To find which of 9 crystals that contain tin has a longitudinal speed of sound of 4.25 km/s within 0.10 km/s, candidates are calculated singly with PBEsol in the unnamed plane-wave code.

Below is the mean nearest-neighbour distance of each candidate, taken from earlier calculations.

| candidate | structure | mean nearest-neighbour distance (Å) |
|---|---|---|
| AuRhSn2 | P-3m1 | 2.6984 |
| Si2SnC | P31m | 2.0059 |
| SiGe4Sn3C8 | Fmm2 | 1.9920 |
| Na2SnO2 | P2_12_12_1 | 2.1517 |
| MgAg2SnSe4 | I-42m | 2.5798 |
| GeSn | P2_1 | 2.5875 |
| InNiAuSn | P3m1 | 2.6118 |
| SnO2 | Pbcn | 2.0412 |
| CdCu2SnSe2S2 | Fmm2 | 2.3633 |

Among crystals that contain tin, a larger mean nearest-neighbour distance has mostly gone with a lower longitudinal speed of sound in earlier results. The search uses this to pick the next candidate.

The search starts with InNiAuSn, which gives 3.85 km/s. Since the value is below the target, MgAg2SnSe4 is chosen for its smaller mean nearest-neighbour distance of 2.5798 Å. Its result is 3.62 km/s. MgAg2SnSe4 goes against the rule of thumb and moves away from the target. Other factors than the mean nearest-neighbour distance play a part, and the search goes on. With the value too low, the next candidate is CdCu2SnSe2S2, with a smaller mean nearest-neighbour distance (2.3633 Å). It yields 4.28 km/s. The crystal matches the target of 4.25 km/s. The search ends after three runs.